Value of shear strain between [1-100] and [0001] giving a required minimum direct gap for HfSeS (P3m1)

The minimum direct gap of HfSeS (P3m1) is to reach 1.54 eV, within 0.01 eV, by choice of the shear strain between [1-100] and [0001]. Runs use PBE+D3(BJ) in GPAW 26.7.0. Calculations can be run at 0, +2.25, +4.5 and +6.75 % only.

First run at 0 %: 1.57 eV. Run one, at the limit of the range, gave too high a value, which leaves the settings on one side. Of these, +4.5 % is next and yields 1.50 eV. The last two runs, joined by a straight line, put the target at about +1.9 %. The run at +2.25 %, nearest available, gives 1.54 eV. This meets the target within the tolerance. The search ends after three runs.

The runs, in the order in which they were carried out, are as follows.

```
strain (%)  minimum direct gap (eV)
0                              1.57
4.5                            1.50
2.25                           1.54
```